# Determination of the biaxial strain in its plane at which W2MoSe2S4 (single layer) attains a specified mean nearest-neighbour distance

A value of the biaxial strain in its plane is sought for which W2MoSe2S4 (single layer) has a mean nearest-neighbour distance of 2.4473 Å, within 0.0020 Å. The mean nearest-neighbour distance is calculated with PET-MAD-S 1.6+D3(BJ) using UPET 0.3.1. Runs are limited to the following settings: 0, +1, +2 and +4 %.

The search is begun at 0 %, where 2.4305 Å is found. So far the value is too low. It is known that stretching a crystal usually moves its atoms apart, and the search is therefore moved to +2 %, where 2.4471 Å results. With this result inside the tolerance, the search is complete after two runs.